Search over biaxial strain in the (001) plane for a target mean nearest-neighbour distance in LaPbB12 (P4/mmm)

The search described below seeks the biaxial strain in the (001) plane at which LaPbB12 (P4/mmm) has a mean nearest-neighbour distance of 1.895 Å, within 0.003 Å, with every run done with PET-MAD-S 1.6 in UPET 0.3.1. Runs are available at -2, -1, 0, +1 and +2 % and at no other settings, which means the setting in question can only be one of these.

A first calculation at 0 % yields 1.889 Å.

It is known that stretching a crystal usually moves its atoms apart. With the current value too low, this pointed the search toward +1 %, and the run there gave 1.903 Å. The settings 0 % and +1 % sit next to each other and their results enclose 1.895 Å, but both fall outside the tolerance. Of the two, 0 % comes closest, at 1.889 Å. A straight line drawn between the results meets the target at roughly +0.4 %.